### Selecting from films with (10-10) faces by surface energy

The task is to find which of 12 films with (10-10) faces has a surface energy of 1.59 J/m², within 0.06 J/m². The surface energy is calculated for one candidate at a time, with LDA in VASP. Previous calculations provide the mean nearest-neighbour distance of all candidates. The table below lists them.

| candidate | crystal structure | film | mean nearest-neighbour distance (Å) |
|---|---|---|---|
| MgAg(10-10) | R-3m | 3.4 Å | 2.733 |
| LiCu2Sn(10-10) | P6_3/mmc | 10.9 Å | 2.442 |
| CoAgSb2(10-10) | P-3m1 | 10.4 Å | 2.537 |
| K2BrCl(10-10) | R-3m | 7.6 Å | 2.942 |
| CoSn(10-10) | P6/mmm | 10.5 Å | 2.516 |
| InNi(10-10) | P6/mmm | 5.9 Å | 2.474 |
| Ag2F(10-10) | CdI2 type | 5.0 Å | 2.323 |
| Al5W(10-10) | P6_322 | 12.6 Å | 2.661 |
| Ru(10-10) | hcp | 4.6 Å | 2.558 |
| Mg2Sn(10-10) | P-62m | 9.7 Å | 3.030 |
| AgAuSn2(10-10) | P-3m1 | 3.7 Å | 2.686 |
| SmTe(10-10) | NiAs type | 3.8 Å | 3.066 |

Among films with (10-10) faces, a larger mean nearest-neighbour distance mostly goes with a lower surface energy. The search uses this to pick candidates.

The search starts with AgAuSn2(10-10). The result is 0.71 J/m². The result is too low. So the search turns to a smaller mean nearest-neighbour distance. The choice is LiCu2Sn(10-10), at 2.442 Å. Its result is 1.73 J/m². By a straight line through the last two points, the target lies near a mean nearest-neighbour distance of 2.475 Å. Of the candidates left, InNi(10-10) is closest, with 2.474 Å. It yields 1.60 J/m². The target of 1.59 J/m² is reached within the tolerance. This crystal is the answer, found after three runs.